At which biaxial strain in the (010) plane does the minimum direct gap of ScNbO4 (Cmmm) reach 2.20 eV, within 0.01 eV? Calculations with PBE in GPAW 26.7.0 answer this. Only the values -2.4, -1.2, 0, +1.2 and +2.4 % can be sampled in the calculations.

At 0 %, the first run gives 2.23 eV. Too high so far. To find the direction, a second run is made at +1.2 %, giving 2.19 eV. This result lies close enough to the target of 2.20 eV. The search stops after two runs. Interpolation between the runs gives about +0.90 % for a value of exactly 2.20 eV.